At which biaxial strain in the (0001) plane does the density of ZrHf2NbS8 (P-3m1) reach 5.60 g/cm³, within 0.01 g/cm³? Calculations with PBE+D3(BJ) in VASP 6.6.1 answer this. The data set covers -3, -2, -1 and 0 % and no other settings.

The first run, at -1 %, gives 5.41 g/cm³. Because stretching a crystal usually lowers its density, a value that is too low calls for a move to -3 %. The run with -3 % gives 5.60 g/cm³. The result is within the tolerance, so no further run is needed.